Using rev-vdW-DF2 in CP2K 2026.2, the mean nearest-neighbour distance is calculated for one candidate after another, in order to find which of 13 crystals of three elements reaches 2.4492 Å within 0.0300 Å. The table below lists the mean atomic mass of each candidate, which is already known.

| candidate | mean atomic mass (u) |
|---|---|
| Nb5Pt3Si8 (Pm) | 80 |
| Cd2TeS (P4/mmm) | 96 |
| Nb3Se2S4 (P1) | 63 |
| WMoO5 (I4mm) | 51 |
| BPO4 (I-4) | 18 |
| HfPdS4 (P2/m) | 69 |
| Hf2Si3Ge5 (I-4m2) | 80 |
| TiNbN2 (Pmm2) | 42 |
| TaV4Si3 (I4/mcm) | 59 |
| SiGeO4 (Cmmm) | 27 |
| MgSnSe2 (P-6m2) | 75 |
| MoSeS (P3m1) | 69 |
| TiPdSi (half-Heusler) | 61 |

Earlier results for crystals of three elements show that those with a higher mean atomic mass mostly have a larger mean nearest-neighbour distance. This guides the choice of candidates.

The first candidate is Nb3Se2S4, whose mean nearest-neighbour distance comes out as 2.5154 Å. Since the value is too high, a candidate with a lower mean atomic mass is chosen, namely TaV4Si3 (59 u). The calculation gives 2.4639 Å. The result matches the target of 2.4492 Å within the tolerance, so this crystal is the one looked for, found after two runs.